Finding the biaxial strain in the (11-20) plane that gives Y2NiRu3 (R-3m) a desired density of states near the Fermi level

Suppose we need the density of states near the Fermi level of Y2NiRu3 (R-3m) to be 0.81 states/eV per atom, within 0.01 states/eV per atom. Calculations with RPBE in SIESTA tell us which biaxial strain in the (11-20) plane achieves this. The crystal structures had been relaxed beforehand with PBEsol. Calculations are available only at the following settings: 0, +1, +2 and +3 %.

At 0 %, the first run gives 0.71 states/eV per atom. The opening run was placed at the edge of the range of settings. Its result fell short of the target, which leaves only the settings on one side to explore. Moving to +1 % gives 0.73 states/eV per atom. Since the last step helped but fell short, we take a further step to +2 %, which gives 0.77 states/eV per atom. From a linear estimate based on the last two runs, the target should be reached near +3.0 %. The closest setting we can use is +3 %, and it yields 0.81 states/eV per atom. This is within the tolerance, so the search ends here after four runs.